PBE calculations in GPAW 26.7.0 with local orbitals are used to find the biaxial strain in its plane at which Ga2SeS (single layer) has an electron affinity of 3.94 eV, to within 0.03 eV. Runs are limited to 0, +1, +2 and +3 %.

First run at 0 %: 3.76 eV. First run at an extreme setting: the value is too low. All remaining settings lie on one side of it. Next is +1 %, with a result of 3.93 eV. That is near enough to 3.94 eV, so the search ends after two runs.